The search covers 9 crystals with the half-Heusler structure and looks for a shear modulus of 25 GPa ± 3 GPa. Each candidate gets its own PET-OMat-S calculation in UPET 0.3.1. Earlier calculations give the formation energy of each candidate:

| candidate | formation energy (eV/atom) |
|---|---|
| ZrPdGe | -0.779 |
| CaCuBi | -0.462 |
| HfNiGe | -0.738 |
| TiNiGe | -0.671 |
| VIrSi | -0.603 |
| InAuSn | -0.189 |
| ZrCoP | -0.999 |
| AlCuAg | 0.100 |
| LaPtSb | -1.161 |

Earlier results on crystals with the half-Heusler structure guide the selection. Where the formation energy is higher, the shear modulus is mostly lower.

1. The search begins with InAuSn, whose shear modulus is 15 GPa.
2. The result stays under the target. The next candidate, CaCuBi, has a lower formation energy (-0.462 eV/atom) and gives 27 GPa.

This crystal is the one the search looks for, and the search ends after two runs.